The target was a Fermi velocity of 4.298 ×10⁵ m/s, within 0.020 ×10⁵ m/s, for MoSiC (I4mm), to be reached by choosing the biaxial strain in the (001) plane. The calculations were done with r2SCAN in VASP 6.6.1. The calculations could be set up only at the following settings: 0, +1, +2 and +3 %.

At 0 %, the first result was 4.673 ×10⁵ m/s. Starting from an extreme setting gave a value that was too high. With every remaining setting on one side, +2 % was tried next, and the result was 4.305 ×10⁵ m/s. The result matched the target of 4.298 ×10⁵ m/s within the tolerance, and no further runs were made.